**KNbO3 (P4mm): strain along [110] under uniaxial stress required for a specified mean nearest-neighbour distance**

For KNbO3 (P4mm), the strain along [110] under uniaxial stress is varied until the mean nearest-neighbour distance reaches 2.0949 Å within 0.0008 Å. All runs use PET-OMAD-S in UPET 0.3.1. The workflow accepts -2.25, -1.5, -0.75 and 0 % as settings and no others.

At 0 %, the first run yields 2.0971 Å.

The current value is too high. Since stretching a crystal usually moves its atoms apart, the next run uses -0.75 %, which gives 2.0932 Å.

Between -0.75 % and 0 % the result passes the target of 2.0949 Å, but both values stay outside the tolerance and no further setting is available. The best result is 2.0932 Å, at -0.75 %. A straight line through the two results reaches the target at about -0.42 %.